Calculations with SevenNet-0, performed in SevenNet 0.13.0, are used to determine the pressure at which AuPd5Sn2 (Amm2) attains a lattice parameter a of 4.5962 Å, to within 0.0040 Å. The set of settings at which calculations were possible is limited to 0, 4, 8 and 12 GPa.

The first calculation, at 12 GPa, gives 4.5688 Å. At this stage the result is too low. It is known that pressure usually shortens the lattice parameters, and the search therefore moves to 4 GPa. This setting gives 4.6262 Å. A straight line through the last two results reaches the target at about 8.2 GPa. The nearest available setting is 8 GPa, which gives 4.5970 Å. The target is thus reached within the tolerance, and the search ends here.

All of the calculations mentioned in the preceding paragraphs are summarised below in chronological order.

| pressure (GPa) | a (Å) |
|---|---|
| 12 | 4.5688 |
| 4 | 4.6262 |
| 8 | 4.5970 |